The target is a density of 5.528 g/cm³ for Ge (P4_32_12), within 0.005 g/cm³. To find the biaxial strain in the (001) plane that gives it, runs with MACE-MPA-0 in MACE 0.3.16 were made. Only the following settings are available for the runs: -0.5, 0, +0.5 and +1 %.

The search begins at 0 %, which gives 5.493 g/cm³.

Because stretching a crystal usually lowers its density, a value that is too low calls for a move toward −0.5 %. The run there gives 5.526 g/cm³. The target of 5.528 g/cm³ is met within the tolerance, and no further runs are needed.